# Screening crystals of four elements by volume per atom

Among 14 crystals of four elements, we want one with a volume per atom of 12.0 Å³, give or take 0.5 Å³. The calculations use r2SCAN+D3(BJ) in VASP and treat one candidate per run. The table below lists the mean atomic mass of each candidate, which is already known.

```
candidate           mean atomic mass (u)
Ta2WMoS8 (Pmm2)                     74.8
Bi6Te3SeS5 (Cm)                    125.1
Hf2Sn2Se5S3 (Cm)                    90.5
Ti2Re2Se7S (P3m1)                   87.8
TiW3Te4S4 (Pm)                     103.2
ZrTaSe2S2 (Pm)                      82.4
HfSnTe2S2 (P2/m)                   102.8
TiSnTe2Se2 (Pm)                     96.6
Bi2BrClO2 (Imma)                    94.2
ReMoSeS3 (Pm)                       76.2
MgCdSnO3 (P4mm)                     50.6
SbAsTeSe2 (P2/m)                    96.4
AlGa2BN4 (Pmm2)                     29.2
Cs2AgBiBr6 (Fm-3m)                 106.2
```

The search is guided by a trend seen in earlier results for crystals of four elements. Those with a higher mean atomic mass mostly also have a larger volume per atom.

We start with ReMoSeS3, which gives 18.3 Å³. That is too high, so the next candidate has a lower mean atomic mass: MgCdSnO3, with 50.6 u. It gives 15.7 Å³. Too high, so we choose a lower mean atomic mass. The next candidate is AlGa2BN4 (29.2 u), which gives 12.0 Å³. That settles it after three runs: this crystal is the one we were looking for.